Target volume per atom for GaInSeS (P-6m2): a scan over biaxial strain in the (0001) plane

At which biaxial strain in the (0001) plane does GaInSeS (P-6m2) have a volume per atom of 26.061 Å³, to within 0.050 Å³? We address this with r2SCAN+D4 calculations in the unnamed code. Only the settings -1.5, -0.75, 0, +0.75 and +1.5 % were available for the runs.

Run one is at 0 %, with a result of 25.564 Å³. The result so far is too low. It is known that stretching a crystal usually gives it more volume. The next run therefore uses +0.75 %. It gives 25.815 Å³.

A linear estimate from the last two points puts the target near +1.49 %. We run at +1.5 %, the closest setting available. The result is 26.060 Å³. The result falls within the tolerance. In total, the search took three runs.